Aim: to find the biaxial strain in the (001) plane at which the volume per atom of SiGe (zinc blende) reaches 21.114 Å³, within 0.030 Å³. Method: PBEsol calculations in ABINIT. No setting other than -1, -0.5, 0, +0.5 and +1 % can be used in the runs.

The first run is made at +0.5 % and gives 21.375 Å³. At this stage the result is too high, and stretching a crystal usually gives it more volume. Setting 0 % is therefore run next. It gives 21.244 Å³. A straight line through the last two runs reaches the target at about -0.50 %. The nearest available setting is -0.5 %, which gives 21.111 Å³. This is within the tolerance, and the search ends.